A target electron affinity among films with (11-20) faces

We search among 13 films with (11-20) faces for one with an electron affinity of 2.459 eV within 0.080 eV, computing one candidate at a time with PBEsol+D3(BJ) in VASP 6.6.1. We first relax all structures with PBEsol and then run the calculations on them. Earlier calculations give the band gap for every candidate, as the following table shows.

| candidate | crystal structure | film | band gap (eV) |
|---|---|---|---|
| K4TeSe(11-20) | R-3m | 11.1 Å | 1.823 |
| Cd2AsBr(11-20) | P3m1 | 6.7 Å | 1.114 |
| GeSn(11-20) | P3m1 | 6.5 Å, H-capped | 0.890 |
| AlBN2(11-20) | P3m1 | 8.6 Å | 2.717 |
| AlGaAsN(11-20) | P3m1 | 10.6 Å | 0.298 |
| Na2Li2TeSe(11-20) | R3m | 7.1 Å | 2.211 |
| Zn2TeS(11-20) | P3m1 | 8.1 Å | 1.993 |
| In2AsN(11-20) | P3m1 | 7.7 Å | 0.383 |
| MgZnSe2(11-20) | R3m | 8.2 Å | 2.263 |
| InBAsP(11-20) | P3m1 | 3.7 Å | 1.014 |
| HgCdTe2(11-20) | P3m1 | 9.2 Å | 1.171 |
| AgBiS2(11-20) | R-3m | 8.3 Å | 1.720 |
| ZnSiN2(11-20) | P3m1 | 6.1 Å | 1.316 |

Among films with (11-20) faces, a larger band gap has mostly gone together with a smaller electron affinity in earlier results, and the search makes use of this.

The search opens with Zn2TeS(11-20). Its electron affinity is 3.498 eV. Since the result is too high, we go to a larger band gap: AlBN2(11-20), at 2.717 eV, gives 2.457 eV. The result lies within the tolerance. We take this crystal as the answer and end the search.